Among 10 crystals that contain indium, one with a maximum zone-centre phonon frequency without LO shift of 313.37 cm⁻¹ ± 20.00 cm⁻¹ is to be found. PBE calculations in the unnamed code are made for one candidate at a time.

Values of bulk modulus, known for each candidate from previous calculations, are summarised in the following table.

| candidate | structure | bulk modulus (GPa) |
|---|---|---|
| In2AsP | C2 | 54 |
| YScInN3 | Imm2 | 167 |
| LuGaIn2O6 | P-6m2 | 148 |
| In3Sn | Cmmm | 38 |
| In5As2P3 | R3m | 54 |
| Sc5InN6 | P2/m | 192 |
| In2Te5 | I4/m | 12 |
| AlInPt5 | P4/mmm | 180 |
| Y3In2N5 | R-3m | 157 |
| In2BSb2P | P3m1 | 53 |

Previous calculations on crystals that contain indium mostly show a higher maximum zone-centre phonon frequency without LO shift for those with a higher bulk modulus. The search was guided accordingly.

First, AlInPt5 is tried, giving 359.23 cm⁻¹.

With the result above the target, YScInN3 is calculated next, as its bulk modulus of 167 GPa is lower. This yields 516.24 cm⁻¹.

The result for YScInN3 moved away from the target, against the rule of thumb, so the bulk modulus is not all that counts. The search is continued. Since the value is too high, a lower bulk modulus is looked for. In2AsP (54 GPa) is chosen and gives 300.17 cm⁻¹.

This crystal is therefore the one that was sought, and the search ends after three runs.